We seek, among 11 crystals that contain oxygen, a crystal whose mean nearest-neighbour distance equals 2.239 Å to within 0.020 Å, calculating the mean nearest-neighbour distance of each candidate in turn with SIESTA using vdW-DF-cx.

Listed below is the known mean atomic mass of each candidate crystal.

```
candidate	structure	mean atomic mass (u)
CdSnO2	P4mm	65.8
Zr2HfTiO8	C222	44.7
Mn3TlAuO8	Cm	53.4
InGaZnO4	R3m	44.8
LiNbO3	C2/m	29.6
Sr2ZnCu2S2O2	I4/mmm	51.5
LaSc2AlO6	R3	35.2
PbZrO3	cubic perovskite	69.3
LiScNbAlO6	Pm	26.8
Li2NbCo3O8	R-3m	29.4
La2SeO2	P-3m1	77.8
```

Since earlier results for crystals that contain oxygen show that those with a higher mean atomic mass mostly have a larger mean nearest-neighbour distance, the mean atomic mass of each candidate offered a guide to where its mean nearest-neighbour distance would lie.

The search starts with LaSc2AlO6, for which the calculation gives 2.004 Å. The value lies below the target, which points to a candidate whose mean atomic mass is higher. For Mn3TlAuO8, with 53.4 u, the result is 1.928 Å. The result for Mn3TlAuO8 has moved away from the target, contrary to the rule of thumb, so the mean atomic mass is evidently not all that matters. Because the last value is too low, La2SeO2 is chosen next for its higher mean atomic mass of 77.8 u, yielding 2.549 Å. A straight line through the last two points indicates a mean atomic mass of about 65.6 u, and CdSnO2, whose mean atomic mass of 65.8 u is the nearest among the rest, returns 2.232 Å. As this result meets the target within the tolerance, this crystal is the one being looked for, and the search was complete after four runs.